## Search of tin-doped crystals that contain germanium for a wanted substitution energy

Which of these 8 tin-doped crystals that contain germanium has a substitution energy of 0.319 eV, give or take 0.010 eV? One candidate at a time, r2SCAN calculations in GPAW 26.7.0 answer that. From earlier calculations, the change in volume per atom of each candidate is already known:

| candidate | crystal structure | defect | change in volume (%) |
|---|---|---|---|
| AlGeP | P3m1 | Sn-doped, cell of 24 atoms | 2.0 |
| IrGe4 | P3_121 | Sn-doped, cell of 30 atoms | 1.5 |
| SiGe2 | I-4m2 | Sn-doped, cell of 30 atoms | 1.5 |
| WMoSi3Ge | P4mm | Sn-doped, cell of 24 atoms | 2.9 |
| SiGe9 | I-4 | Sn-doped, cell of 40 atoms | 1.5 |
| SiGe | R-3m | Sn-doped, cell of 32 atoms | 1.5 |
| Si7Ge | P-43m | Sn-doped, cell of 32 atoms | 1.5 |
| Si4Ge | R3m | Sn-doped, cell of 30 atoms | 1.6 |

Going by earlier results for tin-doped crystals that contain germanium, those with a larger change in volume per atom mostly have a higher substitution energy. This guides which one to try.

I began with Sn-doped WMoSi3Ge and got a substitution energy of 1.860 eV. To bring the value down, Sn-doped SiGe2 is next, as its change in volume per atom is smaller (1.5 %). The result is 0.318 eV. It falls within the tolerance, so the crystal has been found.